Screening crystals that contain barium by formation energy

Suppose we need a formation energy of -2.33 eV/atom, within 0.07 eV/atom, and have 10 crystals that contain barium to choose from. Using LDA in VASP 6.6.1, we calculate the formation energy of one candidate after another. For guidance we use the mean atomic mass, which is known for all candidates:

```
candidate,mean atomic mass (u)
BaCdPF (P4/nmm),74.93
Ba3NbGa3Si2O14 (P321),43.23
BaZr2PbO6 (Amm2),62.30
Ba2TaFeO6 (P4/mmm),60.74
BaSrCuBrO2 (R-3m),66.73
Ba4BiSb (I4mm),146.68
Ba4Se3S5 (P1),78.88
BaCaHf2O6 (Amm2),63.04
Ba2AgSbO6 (I4/m),60.03
BaSr5O6 (P-62m),55.95
```

For crystals that contain barium, earlier results suggest that the formation energy is mostly higher when the mean atomic mass is higher. We let this guide the search.

1. The first candidate is Ba4BiSb, with a formation energy of -0.86 eV/atom.
2. This lies above the target. A crystal with a lower mean atomic mass comes next, namely Ba4Se3S5 (78.88 u), and the result is -1.53 eV/atom.
3. That is too high, so the next crystal should have a lower mean atomic mass: BaSr5O6, with 55.95 u. It gives -3.01 eV/atom.
4. A linear estimate from the last two results points to a mean atomic mass near 66.49 u. The closest remaining candidate is BaSrCuBrO2, at 66.73 u, which gives -2.30 eV/atom.

That is close enough to the target of -2.33 eV/atom, so this crystal is the answer.